The target is a strain normal to the plane of -0.6 % for SnPbO3 (I4/mcm), within 0.1 %, and the variable to adjust is the biaxial strain in the (001) plane. Each run was a calculation with rMS-RPBEl in VASP 6.6.1. The calculations were limited to the settings -1.5, -0.75, +0.75 and +1.5 %. Any answer therefore refers to one of these values rather than to a point in between.

At -1.5 %, the first calculation gives 1.3 %. It is known that a crystal that is stretched in a plane usually gets thinner across it. As the result up to this point was too high, this pointed towards +0.75 %, which gave -0.6 %. This is within the tolerance, so the search ended here.